Finding a crystal with a set density among crystals of three elements

Which of 13 crystals of three elements had a density of 8.555 g/cm³, within 0.200 g/cm³? We calculated one candidate after another with r2SCAN+rVV10 in the unnamed plane-wave code.

For guidance, the mean atomic mass was already available for every candidate, as listed.

| candidate | structure | mean atomic mass (u) |
|---|---|---|
| HfSnO4 | Cmmm | 60.20 |
| Al2CuAg | P-6m2 | 56.34 |
| B4SbN3 | Amm2 | 25.88 |
| Lu2Ge2O7 | Fd-3m | 55.20 |
| Ti2Se2C | I4/mmm | 53.14 |
| B3P2N | Cmcm | 18.06 |
| Zn5CdO6 | P3m1 | 44.61 |
| NiH2O2 | P-3m1 | 18.54 |
| Zr2Pb3O7 | I4/mmm | 76.34 |
| CoPtSi4 | R-3m | 61.06 |
| ZrSi3O8 | P3m1 | 25.29 |
| CdSnSe2 | P4mm | 97.27 |
| SrTaO3 | cubic perovskite | 63.31 |

We relied on a trend seen earlier for crystals of three elements, where those with a higher mean atomic mass mostly also had a higher density.

We started with B3P2N, which gave 2.208 g/cm³. The value fell short of the target, so we moved to a higher mean atomic mass and took Zr2Pb3O7 (76.34 u), which gave 8.448 g/cm³. This was the crystal being looked for, and the search ended there.